Which of 14 films that contain oxygen has an ionisation energy of 7.8 eV, within 0.1 eV? To find out, we calculate the ionisation energy with rVV10 in VASP 6.6.1, one candidate at a time. Keep in mind that a different method, PBEsol, was used to relax the crystal structures before these calculations were done.

Earlier calculations already give the band gap of each candidate, as listed in the following table.

```
candidate,crystal structure,film,band gap (eV)
Ta3P3Se2O13(100),–,"10 Å, Se at the surface",0.74
Ti2SiO3(11-20),–,"8 Å, Si at the surface",0.39
TaPO5(100),–,"10 Å, O at the surface",2.48
SiO2(101),rutile,4.5 Å,5.20
In2Si2O7(110),C2/m,15.6 Å,2.25
YNbO4(001),P2/c,10.5 Å,3.60
LiTaO3(11-20),R3c,5.1 Å,3.82
HfO2(100),Pca2_1,5.2 Å,3.96
Ga2O3(0001),R-3c,9.0 Å,2.81
Al2O3(11-20),R3m,9.1 Å,3.22
Li2O(311),–,"14 Å, Li at the surface",2.52
Li9AgO5(311),–,"14 Å, Ag at the surface",1.01
Mg2CdO3(010),Immm,8.9 Å,1.78
Ba2HfO4(001),I4/mmm,20.0 Å,2.56
```

Earlier results for films that contain oxygen show that those with a larger band gap mostly have a higher ionisation energy. We used this to guide our choice of candidates.

First we calculate YNbO4(001), which gives 7.3 eV. This is too low, so we next take a crystal with a larger band gap: HfO2(100), whose band gap is 3.96 eV. It gives 7.5 eV. We need to bring the value up, so the next crystal should have a larger band gap. We pick SiO2(101) (5.20 eV) and get 7.7 eV. This crystal fulfils the target of 7.8 eV. It is the one we were looking for, found after three runs.